Goal for ZnTe (zinc blende): find the share of Zn replaced by Be that gives a Debye temperature of 292.75 K, to within 5.00 K. Runs are done in VASP 6.6.1 at the PBEsol level. The available settings are 0, 25, 50, 75 and 100 %, and no others can be run.

Run 1, at 0 %, yields 226.20 K. With the first run at the end of the range and the result too low, the search can only go one way. 25 % comes next and gives 245.69 K.

Drawing a straight line through the two latest results points to roughly 85 %. At 75 %, the nearest setting, the value is 295.80 K. Target reached, and the search ends after three runs.